Target: a strain normal to the plane of 0.655 % (tolerance 0.100 %) for TiTaW2Mo4 (R-3m), to be reached by adjusting the biaxial strain in the (0001) plane. Method SevenNet-0, code SevenNet. Only the settings -1, -0.5, +0.5 and +1 % are available for runs.

Starting at -1 % gives 1.280 %. Value too high. The correction follows from the fact that a crystal that is stretched in a plane usually gets thinner across it, so -0.5 % is run next and gives 0.622 %. That meets the target of 0.655 %. Search complete. Exactly 0.655 % corresponds to roughly -0.525 %, interpolated between the runs.